## Locating a desired transverse speed of sound among crystals of three elements

To find which of 11 crystals of three elements has a transverse speed of sound of 1.58 km/s within 0.10 km/s, I calculated the candidates one by one using VASP at the r2SCAN+rVV10 level. The table below lists the mean nearest-neighbour distance of each candidate, taken from earlier calculations.

```
candidate,structure,mean nearest-neighbour distance (Å)
SrMnO3,cubic perovskite,2.052
Sc3PbB,Pm-3m,2.528
Si5Ge2C,P-42m,2.141
TiAlRu2,Heusler,2.618
InAuO2,R-3m,2.080
HfRh3B,Pm-3m,2.214
HgCdTe2,P4/mmm,3.027
ZrSiO4,I-4m2,1.825
MgSnSe2,P4/mmm,2.879
GaIn3As4,P-43m,2.534
Y3InO,Pm-3m,2.575
```

In earlier results for crystals of three elements, those with a larger mean nearest-neighbour distance mostly had a lower transverse speed of sound. I relied on this when choosing the next candidate. I began with Si5Ge2C, which gave 4.70 km/s. This is too high, so I turned to a crystal with a larger mean nearest-neighbour distance: MgSnSe2, whose mean nearest-neighbour distance is 2.879 Å. It gave 2.59 km/s. As the result was above the target, the next candidate needed a larger mean nearest-neighbour distance. HgCdTe2, with 3.027 Å, gave 1.65 km/s. This crystal is the one that was sought, and the search ended after three runs.